Searching crystals that contain lithium for a target longitudinal speed of sound

Search among 11 crystals that contain lithium for a longitudinal speed of sound of 3.806 km/s within 0.200 km/s, calculating one candidate at a time with PET-MAD-S 1.6 in UPET. Volume per atom for each candidate, from earlier calculations:

```json
[
  {"candidate": "Li2ClF (P4/mmm)", "volume per atom (Å³)": 12.875},
  {"candidate": "NaLiBrCl (R3m)", "volume per atom (Å³)": 21.295},
  {"candidate": "Li2SbPO6 (R-3)", "volume per atom (Å³)": 8.728},
  {"candidate": "Li3AgB4C4 (P2/m)", "volume per atom (Å³)": 8.354},
  {"candidate": "BaLiSb (P-6m2)", "volume per atom (Å³)": 32.200},
  {"candidate": "Na2LiSc3N3Cl3 (Cm)", "volume per atom (Å³)": 15.485},
  {"candidate": "NaLi5Br2Cl4 (C2/m)", "volume per atom (Å³)": 19.004},
  {"candidate": "SrLi4Se2Cl2 (P4/mmm)", "volume per atom (Å³)": 24.023},
  {"candidate": "RbLi2Au3 (P-3m1)", "volume per atom (Å³)": 23.265},
  {"candidate": "Na5LiBr2Cl4 (C2)", "volume per atom (Å³)": 22.600},
  {"candidate": "NaLiCo2O4 (R-3m)", "volume per atom (Å³)": 8.630}
]
```

The choice is guided by earlier results for crystals that contain lithium: where the volume per atom is larger, the longitudinal speed of sound is mostly lower. First candidate: Li2SbPO6, longitudinal speed of sound 8.542 km/s. This is too high, so a crystal with a larger volume per atom is taken next: SrLi4Se2Cl2, whose volume per atom is 24.023 Å³. It gives 3.901 km/s. This is the crystal sought, found after two runs.